Search over the strain along [010] under uniaxial stress for a target volume per atom in Ti2CN (Pmm2)

For Ti2CN (Pmm2), the strain along [010] under uniaxial stress required for a volume per atom of 10.226 Å³ within 0.010 Å³ is located by successive r2SCAN runs in GPAW 26.7.0. Calculations are available only at the following settings: -0.8, 0, +0.8 and +1.6 %.

The first setting, 0 %, yields 10.253 Å³. The current value is too high. Since stretching a crystal usually gives it more volume, the next run uses −0.8 % and gives 10.202 Å³. The search terminates with no qualifying setting. Between the neighbouring settings −0.8 % and 0 % the result crosses the target of 10.226 Å³, but both values miss it by more than the tolerance. −0.8 % comes closest with 10.202 Å³, and linear interpolation locates the target at roughly −0.42 %.